**A crystal with a chosen minimum direct gap among crystals of space group R3m**

The task is to find which of 14 crystals of space group R3m has a minimum direct gap of 2.5 eV, to within 0.1 eV. We work through the candidates one by one. The calculations use LAK in VASP 6.6.1. Before these calculations, the structures had been relaxed with a different method, r2SCAN. Below is the known mean atomic mass for each candidate.

```
candidate,mean atomic mass (u)
ZrTiSn2O6,47.3
AlIn4N5,55.6
AlGa4Sb5,91.5
AlIn4P5,64.1
KAsCO,35.5
AlIn4As5,86.1
Al3B2AsP4,30.1
AlAgSeS,61.5
AlGaIn3P5,59.6
GaIn3As4,89.2
MgZnCd2S4,55.3
CuSbTeSe,98.0
Sc3AlInN5,34.7
AlIn4Sb5,109.5
```

The choice was guided by earlier results for crystals of space group R3m. In that group, those with a higher mean atomic mass mostly have a smaller minimum direct gap.

1. Our first candidate is AlGaIn3P5, with a calculated minimum direct gap of 1.6 eV.
2. The value is too low, so the next crystal needs a lower mean atomic mass. We try KAsCO (35.5 u) and get 3.2 eV.
3. A linear estimate from the last two results gives a mean atomic mass of about 46.0 u. ZrTiSn2O6 is the closest of the remaining candidates, with 47.3 u. It gives 2.5 eV.

This result is within the tolerance, so the search is over. This is the crystal we wanted.